Using optB88-vdW in CP2K, we search for the biaxial strain in the (100) plane at which the volume per atom of P2Se5 (Fdd2) comes to 30.0 Å³, allowing a deviation of 0.1 Å³. The calculations cover only the settings -2.4, -1.2, 0, +1.2 and +2.4 %.

The first run, at -2.4 %, gives 27.8 Å³. So far the value is too low. Given that stretching a crystal usually gives it more volume, the search turns to -1.2 %, where the calculation yields 28.4 Å³.

Drawing a straight line through the last two results, we expect the target at about +2.0 %. The nearest setting we can use is +2.4 %, which yields 30.0 Å³. The result is close enough to the target of 30.0 Å³, so no further run is needed.